The question here is which of 11 crystals of space group P-3m1 has a density of states near the Fermi level of 0.09 states/eV per atom, within 0.02 states/eV per atom. We calculate the density of states near the Fermi level one candidate at a time, with LDA in SIESTA 5.4.2. Before these calculations, the crystal structures had been relaxed with rVV10. For every candidate the mean atomic mass is known in advance, as shown here.

```
candidate,mean atomic mass (u)
InHgB2C2,60
Ti2Pb2Te5,128
B2PN,17
LiHgB2C2,42
Cr2Pb2Te5,128
V2Pb2Te5,128
CrSe2,70
Mn2Pb2Te5,129
PtSnSe4,105
NaHgB2C2,45
Ni2Pb2Te5,130
```

The search draws on a trend seen in earlier results for crystals of space group P-3m1: a higher mean atomic mass mostly comes with a higher density of states near the Fermi level.

To begin, we calculate PtSnSe4 and obtain 0.18 states/eV per atom. The result is above the target. Next is CrSe2, whose mean atomic mass is lower at 70 u, and it comes out at 0.63 states/eV per atom. The rule of thumb did not hold for CrSe2, whose result moved away from the target. So mean atomic mass alone does not decide it. We need to come down, so we try LiHgB2C2, whose mean atomic mass of 42 u is lower. The calculation gives 0.24 states/eV per atom. Too high, so we pick a candidate with a lower mean atomic mass. B2PN has 17 u and gives 0.10 states/eV per atom. That matches 0.09 states/eV per atom within the tolerance, so this crystal is the one, found after four runs.